## Screening crystals of space group P-4m2 that contain carbon for a set formation energy

Which of 8 crystals of space group P-4m2 that contain carbon has a formation energy of 0.986 eV/atom, within 0.020 eV/atom? We calculate the formation energy of one candidate at a time with optB88-vdW in VASP 6.6.1.

The search can draw on the mean atomic mass, known for all candidates and listed below.

```
candidate	mean atomic mass (u)
Ge3C	57
GePbC2	76
SiPbC2	65
SnPbC2	87
ScZnInC2	50
ScInHgC2	77
ScInSnC2	61
ScInCdC2	59
```

Earlier results for crystals of space group P-4m2 that contain carbon show that those with a higher mean atomic mass mostly have a higher formation energy as well. This trend guides the choice of candidates. We begin with ScInSnC2, which gives 0.705 eV/atom. Too low. We turn to GePbC2, whose mean atomic mass is higher at 76 u, and obtain 0.987 eV/atom. That matches the target of 0.986 eV/atom, and the search ends after two runs.